The minimum direct gap of SiO2 (I-42d) depends on the biaxial strain in the (110) plane. We seek the setting that gives 7.305 eV, within 0.020 eV, using calculations with HSE06 in the unnamed code. The admissible settings for a run are 0, +1.5, +3 and +4.5 %. No other values can be treated.

The first run, at +1.5 %, gives 7.458 eV. This is too high. With a single run the direction is not yet known, so a second run is made at +3 %. It gives 7.306 eV. This value is close enough to 7.305 eV, and the search is complete after two runs.